We search among 11 crystals that contain aluminium for one with a longitudinal speed of sound of 4.33 km/s within 0.10 km/s, computing one candidate after the other with r2SCAN in GPAW 26.7.0. The mean atomic mass is known beforehand for every candidate, as the table shows.

| candidate | mean atomic mass (u) |
|---|---|
| AlCd2AuTe4 (I-42m) | 119.9 |
| AlGaInP3 (P3m1) | 50.7 |
| HfAl2 (cubic Laves) | 77.5 |
| YAl2 (cubic Laves) | 47.6 |
| Al4As3P (P-4m2) | 45.5 |
| AlGaIn2S6 (R3) | 51.9 |
| NbAl6Mo (Cmmm) | 43.8 |
| ZrAlCu2 (Heusler) | 61.3 |
| Al2Ru (I4/mmm) | 51.7 |
| AlInS3 (R3c) | 47.6 |
| Al3SbP2 (P3m1) | 44.1 |

To choose candidates, we use a trend from earlier results: among crystals that contain aluminium, a higher mean atomic mass mostly comes with a lower longitudinal speed of sound. The search begins with Al2Ru and obtains 7.62 km/s. The value lies above the target, so the next candidate has a higher mean atomic mass: AlCd2AuTe4 at 119.9 u, giving 3.38 km/s. Too low, so we turn to a lower mean atomic mass and pick HfAl2 (77.5 u). The result is 6.00 km/s. The search uses three runs in total. Its results and its guiding rule narrow the mean atomic mass down to the range between 77.5 u and 119.9 u. The list of untried candidates contains nothing in that range, so we end the search with AlCd2AuTe4 as the closest case, at 3.38 km/s.